The question is at which pressure the density of Ca2AuN (Heusler) reaches 6.486 g/cm³, within 0.040 g/cm³. I answered it with LAK calculations in VASP 6.6.1. The choice is limited to 0, 2.5, 5, 7.5 and 10 GPa, so any answer has to be one of those.

The first run, at 0 GPa, gives 6.198 g/cm³. At this point the result is too low. The physics helps here: pressure raises the density. So 2.5 GPa is the sensible next step, and it returns 6.373 g/cm³.

Drawing a straight line through the last two points puts the target near 4.1 GPa. The closest setting I can use is 5 GPa, and it gives 6.575 g/cm³. Between 2.5 GPa and 5 GPa the result passes through 6.486 g/cm³, yet both land outside the tolerance. There is no setting in between to try. Of the two, 5 GPa comes closer, giving 6.575 g/cm³. Interpolating linearly, the target would be reached at roughly 3.9 GPa.